**Finding the biaxial strain in the (001) plane that gives Si2Ge2Sn (Cm) the wanted minimum direct gap**

This memo records a search for the biaxial strain in the (001) plane at which Si2Ge2Sn (Cm) reaches a minimum direct gap of 0.543 eV, give or take 0.002 eV. All runs use PBE in VASP 6.6.1. The geometries come from an earlier relaxation with r2SCAN. Only the following settings can be run: 0, +0.5, +1 and +1.5 %.

My first setting was 0 %, which gives 0.550 eV.

The first run was at the end of the setting range, and its value was too high. With only one direction left, I moved to +0.5 %, which gave 0.539 eV.

No setting meets the target. The target of 0.543 eV lies between the results for 0 % and +0.5 %, which are neighbours, but neither is within tolerance. The closest is +0.5 % with 0.539 eV. A straight line between the two results reaches 0.543 eV at about +0.32 %.